This work finds, by PET-OMAD-S calculations with UPET, the share of Cl replaced by H for which the Debye temperature of LiCl (rock salt) equals 1092.5 K to within 30.0 K. We considered exclusively the values 0, 25, 75 and 100 %.

The first run, at 0 %, gives 427.1 K. An initial calculation at the limit of the range gave a value below the target. Only settings in one direction are therefore left, and 75 % follows with 710.2 K. Since the previous step did not go far enough, 100 % is tried and returns 1096.7 K. This value is within the tolerance, and the search stops here after three runs. The interpolated setting for exactly 1092.5 K is about 99.7 %.